We have been working through 15 crystals that contain lanthanum to find one with a maximum zone-centre phonon frequency without LO shift of 245.3 cm⁻¹, within 20.0 cm⁻¹, by calculating the maximum zone-centre phonon frequency without LO shift of each candidate in turn with PET-OMAD-S in UPET 0.3.1. Earlier calculations have already given the mean nearest-neighbour distance for every candidate, and these values are collected in the following table.

```
candidate	structure	mean nearest-neighbour distance (Å)
LaHfPt2	Amm2	2.833
LaCl3	P6_3/m	2.959
LaIn2N3	P-3m1	2.388
KLaSn2Te6	P4/mmm	3.122
CaLaAg4Ge4	C2/m	2.666
LaSc2S4I	P4/mmm	2.588
LaCd4	I4/mmm	2.918
LaAlGe	P-6m2	2.746
La2WS6	R-3	2.478
LaPd5	P6/mmm	2.746
LaLuRu6Si4	P6/mmm	2.531
LiLaAg2	P4/mmm	3.106
La3Ge2N3O4	Immm	2.106
La2ScTl9	P-3m1	3.269
La2CdPtGe2	P-6m2	2.766
```

Earlier results for crystals that contain lanthanum show that those with a larger mean nearest-neighbour distance mostly have a lower maximum zone-centre phonon frequency without LO shift, and this was used to guide the choice of candidates.

The search opened with LaIn2N3, which gave 570.7 cm⁻¹.

With the value above the target, we moved to LaCl3, whose mean nearest-neighbour distance of 2.959 Å is larger, and found 210.9 cm⁻¹.

The last two results, joined by a straight line, suggest a mean nearest-neighbour distance of about 2.904 Å. The nearest remaining candidate is LaCd4 (2.918 Å), for which we found 169.5 cm⁻¹.

The calculation for LaCd4 did not follow the rule of thumb and led away from the target, so the mean nearest-neighbour distance cannot be the whole story. We pressed on with the remaining candidates. As that fell short of the target, LaHfPt2 followed, a crystal with a smaller mean nearest-neighbour distance (2.833 Å), and it gave 153.5 cm⁻¹.

With LaHfPt2, the result moved away from the target instead of toward it, a reminder that the mean nearest-neighbour distance does not decide everything. The search continued. As that fell short of the target, CaLaAg4Ge4 followed, a crystal with a smaller mean nearest-neighbour distance (2.666 Å), and it gave 257.3 cm⁻¹.

That matches the target of 245.3 cm⁻¹, and the search was complete.